To find the share of Na replaced by Li at which NaH2N (Fddd) has a band gap of 4.73 eV (within 0.07 eV), I ran a series of HSE06@PBE calculations in GPAW 26.7.0. The crystal structures had been relaxed with PBEsol before these calculations. The available settings are limited to 0, 25, 50, 75 and 100 %, so the answer has to be taken from among these.

At 50 %, the calculation gives 3.60 eV. This falls short of the target. To find out which direction raises it, a second run at 0 % was made, giving 3.27 eV. The direction was wrong, so I tried 100 % on the other side instead, which gave 4.76 eV. With the result inside the tolerance, the search stops at this point.